Selecting from crystals that contain indium by band gap

Target: band gap of 1.56 eV ± 0.09 eV among 14 crystals that contain indium. Candidates are calculated one by one with rSCAN in GPAW. Geometry relaxation was done separately, with r2SCAN.

Candidates with their known mean atomic mass:

```
candidate        structure  mean atomic mass (u)
In2Ge         antifluorite                   101
Ga2InP3                 Cm                    58
InCuSe2              P-4m2                    84
Sc2GaIn3N6              Cm                    49
ScAl2Ga2InN6            Cm                    36
AlIn2PN2             I-4m2                    53
Ga2In4As3P3             P1                    76
In2ICl              P4/mmm                    98
In5As3P2              Imm2                    86
Al3InO6                 Pm                    29
AlGaIn2As4           P-42m                    78
Ga2InSbAsP              Cm                    80
GaIn5As3P3            P3m1                    80
In5Sb2As3               C2                   104
```

In earlier results for crystals that contain indium, mean atomic mass and band gap mostly move in opposite directions: a higher mean atomic mass goes with a smaller band gap. The next candidate is chosen on that basis.

Starting with AlIn2PN2: 0.00 eV. Too low. Al3InO6, whose mean atomic mass is 29 u, is lower in mean atomic mass and gives 2.36 eV. Linear estimate: target near mean atomic mass 37 u. ScAl2Ga2InN6, at 36 u, is closest among those left and gives 2.48 eV. The result for ScAl2Ga2InN6 moved away from the target, against the rule of thumb. Mean atomic mass is not all that counts. The search continues. To bring the value down, Sc2GaIn3N6 is chosen for its higher mean atomic mass (49 u). Result: 1.60 eV. That is within the tolerance around the target of 1.56 eV, so this crystal is the answer. The search took four runs.